# Searching among crystals that contain phosphorus for a given shear modulus

Among 10 crystals that contain phosphorus, one is sought whose shear modulus equals 53 GPa to within 1 GPa. Candidates are calculated one by one with PET-OMat-S in UPET.

Earlier calculations give the mean nearest-neighbour distance for every candidate. The values are as follows.

```json
[
  {"candidate": "Al5As4P (R3m)", "mean nearest-neighbour distance (Å)": 2.4501},
  {"candidate": "Al2BAsP2 (I-4m2)", "mean nearest-neighbour distance (Å)": 2.2451},
  {"candidate": "Al6Sb3AsP2 (Pmm2)", "mean nearest-neighbour distance (Å)": 2.5006},
  {"candidate": "Ga3In3SbP5 (Pm)", "mean nearest-neighbour distance (Å)": 2.4741},
  {"candidate": "Ga3AsP2 (Imm2)", "mean nearest-neighbour distance (Å)": 2.3986},
  {"candidate": "GaP (R-3m)", "mean nearest-neighbour distance (Å)": 2.3116},
  {"candidate": "Hf5PCN3 (Cm)", "mean nearest-neighbour distance (Å)": 2.2509},
  {"candidate": "Ga2InAs2P (I-4m2)", "mean nearest-neighbour distance (Å)": 2.4891},
  {"candidate": "CdCo2Sb2P6O24 (R-3)", "mean nearest-neighbour distance (Å)": 1.6145},
  {"candidate": "Al4SbAs2P (Amm2)", "mean nearest-neighbour distance (Å)": 2.4639}
]
```

The choice is guided by earlier results for crystals that contain phosphorus. In these, a larger mean nearest-neighbour distance mostly accompanies a lower shear modulus.

Starting with Ga3In3SbP5, the result is 33 GPa. To raise the value, a candidate with a smaller mean nearest-neighbour distance is taken: Al2BAsP2, at 2.2451 Å. The result is 52 GPa. The result matches the target of 53 GPa within the tolerance. This crystal is the one looked for.